Identifying a crystal with the required band gap from among crystals that contain chlorine

We require a crystal, from 8 crystals that contain chlorine, whose band gap is 6.8 eV (tolerance 0.2 eV). Each candidate is calculated in turn with Quantum ESPRESSO 7.5 at the HSE06 level. Structural relaxation was carried out separately, with r2SCAN, prior to these calculations.

The mean atomic mass of each candidate is already known and is listed below.

```
candidate           mean atomic mass (u)
KClO3 (R3m)                         24.5
CsCl (rock salt)                    84.2
CsRbPdBr5Cl (Imm2)                  84.4
K2PdCl4 (P4/mmm)                    46.6
RbClO3 (R3m)                        33.8
CaCl2 (fluorite)                    37.0
K3ScCl6 (Fm-3m)                     37.5
CsClO3 (R3m)                        43.3
```

Earlier results for crystals that contain chlorine show that those with a higher mean atomic mass mostly have a smaller band gap. This guides the choice of candidates.

The first candidate is CsCl, with a band gap of 6.1 eV. Next comes K2PdCl4, chosen for its lower mean atomic mass of 46.6 u because the last result was too low, and it yields 3.0 eV. Contrary to the rule of thumb, K2PdCl4 took the value further from the target, which shows that more than the mean atomic mass is involved. Next comes RbClO3, chosen for its lower mean atomic mass of 33.8 u because the last result was too low, and it yields 7.0 eV. This crystal meets the requirement, and no further candidates need checking.